### Search over the strain along [1-100] under uniaxial stress for a target uniaxial stress of InAs (wurtzite)

The aim is a uniaxial stress of 0.58 GPa for InAs (wurtzite), within 0.10 GPa. The strain along [1-100] under uniaxial stress required is searched for with PBE in VASP 6.6.1. Calculations are available for -2, -1, +1 and +2 % only.

A first run at -1 % gives -0.64 GPa. It is known that more stretching needs more tensile stress. As the current value is too low, +1 % is run next and gives 0.64 GPa. This result lies within the tolerance, so no further runs are made.